The aim is to identify which of 8 films with (001) faces has an ionisation energy of 5.99 eV within 0.07 eV. Candidates are calculated one after another with PBE in VASP. These calculations were performed on structures that had already been relaxed at the LDA level.

The band gap of each candidate, known from earlier calculations, is listed below.

```
candidate,crystal structure,film,band gap (eV)
NaF(001),rock salt,9.0 Å,5.81
Ti3S2O4(001),–,"9 Å, S at the surface",0.54
LiF(001),rock salt,9.8 Å,6.89
TaNO(001),P2_1/c,10.1 Å,1.82
TiO2(001),–,"9 Å, O at the surface",2.53
AlGaO3(001),C2/m,11.0 Å,1.65
SiO2(001),P4_12_12,8.6 Å,3.80
Sc2AlN3(001),Cmcm,8.7 Å,0.64
```

Earlier results for films with (001) faces show that those with a larger band gap mostly have a higher ionisation energy. This is used to guide the choice of candidates.

1. A first calculation is made for TiO2(001), yielding 6.31 eV.
2. This result is above the target, so a crystal with a smaller band gap is taken next: TaNO(001), whose band gap is 1.82 eV. It gives 6.86 eV.
3. The calculation of TaNO(001) does not follow the rule of thumb, as the result moved away from the target. Other factors besides the band gap are thus involved, and the search continues. A smaller band gap is sought in the next candidate because the last result lies above the target. This leads to Ti3S2O4(001), with 0.54 eV, which gives 6.00 eV.

With this result inside the tolerance, the crystal is identified as the one sought, after three runs.